The task is to find the biaxial strain in its plane that gives Al2SeS (single layer) an electron affinity of 3.895 eV within 0.002 eV. Each run is an r2SCAN calculation in VASP 6.6.1. These runs start from structures that had already been relaxed with PBEsol. Calculations can only be done at -1.5, -0.75, 0, +0.75 and +1.5 %.

The first run is at 0 % and gives 3.920 eV. The result lies above the target, so a second point is needed to find the direction. At +0.75 % the value is 3.895 eV. This is close enough to 3.895 eV, and the search ends after two runs.